Which of the crystals that contain indium has the volume per atom we want

Which of these 11 crystals that contain indium has a volume per atom of 18.041 Å³, within 0.600 Å³? We'll check them one by one, using PET-MAD-S 1.6 in UPET. We don't have to calculate the mean atomic mass. It's already known for every candidate:

\begin{tabular}{lrr}
\hline
candidate & structure & mean atomic mass (u) \\
\hline
GaIn2P3 & I-4m2 & 65 \\
AlGa2InAs4 & P3m1 & 73 \\
AlIn2SbAs2 & I-4m2 & 88 \\
La3In & Fm-3m & 133 \\
ScAlIn4As5N & P3m1 & 77 \\
Al2In3As4P & Cm & 73 \\
Ti6InSn & P-6m2 & 65 \\
Y3Sc2InN6 & Cm & 46 \\
SrLa2In & Heusler & 120 \\
Li2AlInTe4 & I-4 & 83 \\
GaIn2AuP4 & Pmm2 & 78 \\
\hline
\end{tabular}

Earlier results on crystals that contain indium tell us something. Mean atomic masses and volumes per atom mostly rise together there. A higher mean atomic mass points to a larger volume per atom. That guides the search.

We start with ScAlIn4As5N. Its volume per atom comes out at 25.063 Å³.

That's above the target. We go for a lower mean atomic mass: Y3Sc2InN6, with 46 u. Result: 13.238 Å³.

Too low. So next we want a higher mean atomic mass. That's Ti6InSn, at 65 u. It gives 17.939 Å³.

17.939 Å³ for Ti6InSn. That's close enough to 18.041 Å³, and we stop after three runs.